Finding the biaxial strain in the (10-10) plane that gives Bi2Se (P-3m1) a chosen mean nearest-neighbour distance

I want to find the biaxial strain in the (10-10) plane at which Bi2Se (P-3m1) has a mean nearest-neighbour distance of 3.010 Å, within 0.001 Å. For this I use r2SCAN in VASP 6.6.1. Keep in mind that the only settings I am able to compute are 0, +1, +2 and +3 %.

Starting at 0 %, I find 3.012 Å. My first run used a setting at one end of the range, and the value came out too high. That leaves settings on one side only, so I try +1 % next, which gives 3.010 Å. That is within the tolerance, so I stop here.